## ZrO2 (P4_2/nmc): setting the minimum direct gap by way of the biaxial strain in the (001) plane

Using PBEsol in Quantum ESPRESSO, we look for the biaxial strain in the (001) plane that brings the minimum direct gap of ZrO2 (P4_2/nmc) to 3.701 eV, within 0.030 eV. What we have to work with is a fixed set of settings, namely 0, +1, +2 and +3 %.

First we try 0 %. That gives 4.123 eV. The first run lay at the limit of the available settings, and its value is too high. Of the settings left, +1 % is taken next. The result is 3.909 eV. Following a straight line through the last two results lands us near +2.0 %. Running at the closest setting, +2 %, we get 3.692 eV. So we have hit the target of 3.701 eV within the tolerance, and it took three runs in total.